We search for the share of Ge replaced by Si that brings the volume per atom of Ge2SnN4 (Pm) to 12.8 Å³ ± 0.1 Å³, using PBEsol in GPAW 26.7.0. Runs are restricted to 0, 25, 50, 75 and 100 %, with no intermediate settings possible.

The first run, at 25 %, gives 13.1 Å³. This is too high, and one run does not show which way to go. A second run at 75 % gives 12.5 Å³. By a linear estimate, the target lies at about 50 %. The next run uses 50 %, the nearest available, and gives 13.0 Å³. No setting meets the target. Adjacent settings 50 % and 75 % give results on either side of 12.8 Å³, neither within the tolerance. With 13.0 Å³, 50 % is the closer of the two. A linear estimate between them places the target at about 60 %.

The runs, in the order in which they were made:

| share replaced (%) | volume per atom (Å³) |
|---|---|
| 25 | 13.1 |
| 75 | 12.5 |
| 50 | 13.0 |